The biaxial strain in the (001) plane required for TaNbN2 (Pm) to have a density of 12.077 g/cm³, within a tolerance of 0.030 g/cm³, is found through a series of PET-OMAD-S calculations in UPET 0.3.1. Runs can be carried out at -2, -1, 0, +1 and +2 %, and at no other setting.

Starting at -1 %, the calculation returns 11.927 g/cm³. Physical reasoning fixes the next step. The present value is too low, and stretching a crystal usually lowers its density, so the search continues with -2 %, giving 12.093 g/cm³. The target of 12.077 g/cm³ is thereby met within the tolerance, and the search ends after two runs.